### Searching crystals that contain molybdenum for a chosen minimum direct gap

Among 11 crystals that contain molybdenum, we look for one with a minimum direct gap of 1.319 eV, within 0.030 eV. We calculate candidates one by one with GLLB-SC in GPAW 26.7.0. All structures here are relaxed beforehand with PBE+D3(BJ). We already know the mean atomic mass of every candidate, as the table shows.

```
candidate   structure  mean atomic mass (u)
WMo3S8          P-6m2                    61
W3MoSe5S3        P3m1                    95
W3MoTe2Se6         Pm                   115
W3MoSe6S2        P3m1                    99
Mo3Se2S4           P1                    64
W3MoTe3Se5         Pm                   119
WMoSeS3            Cm                    76
W3MoSe4S4        P3m1                    91
W2Mo2TeSe7       P3m1                   103
Mo2TeSe3         Pmm2                    93
Mo2Se3S         P-3m1                    77
```

For crystals that contain molybdenum, earlier results link a higher mean atomic mass to a smaller minimum direct gap in most cases. We let this steer the search.

1. We begin the search with Mo2TeSe3 and obtain 1.215 eV.
2. Too low. A lower mean atomic mass should help, so we try W3MoSe4S4 (91 u) and get 1.294 eV.

The result lies within the tolerance of the target, which makes this the crystal we seek.